## Finding the share of Te replaced by Se at which Bi2Sb4Te9 (single layer) reaches a target lattice parameter a

Calculations with r2SCAN in the unnamed plane-wave code were used to determine the share of Te replaced by Se at which Bi2Sb4Te9 (single layer) attains a lattice parameter a of 4.2461 Å, within 0.0100 Å. Only the settings 0, 33.3, 44.4, 88.9 and 100 % are accessible in the present set of runs.

The first run, at 0 %, gives 4.3263 Å. 44.4 % was tried next, because the first run, made at the end of the range of settings, gave a value that was too high and left candidates on one side only. It gave 4.2211 Å.

Linear estimation from the last two results places the target near 34 %, so we ran 33.3 %, which yields 4.2469 Å. The target is thus reached at 33.3 %, with 4.2469 Å, after three runs.